Suppose we want the in-plane stress of VCrNi8 (P4/m) to be -2.03 GPa, within 0.40 GPa. At which biaxial strain in the (001) plane does this happen? We find out through calculations with SevenNet-0, run in SevenNet. Only -2.4, -1.2, +1.2 and +2.4 % are available as settings for the runs, and any answer must be chosen from among them.

Our first calculation, at +2.4 %, yields 3.09 GPa. With a value that is too high, we can use what physics tells us to pick the next setting. In this case more stretching needs more tensile stress, which points toward -1.2 %, and that setting gives -2.17 GPa. That result is close enough to the target, -2.03 GPa, and the search ends after two runs.